Target: a band gap of 0.447 eV ± 0.009 eV for Al2SbAs (P-4m2). Setting varied: biaxial strain in the (001) plane. Method: LDA, run in FLEUR. Relaxation of the structures was done first, with PBEsol. Runs are possible only at the following settings: 0, +1, +2 and +3 %.

First run: 0 %, giving 0.626 eV. The value from the first run, taken at an end of the range, is too high. This leaves the settings on one side only, and +1 % comes next, giving 0.621 eV.

The step helped but did not reach the target. A run further on, at +3 %, yields 0.444 eV. That is within the tolerance. The search stops here, after three runs.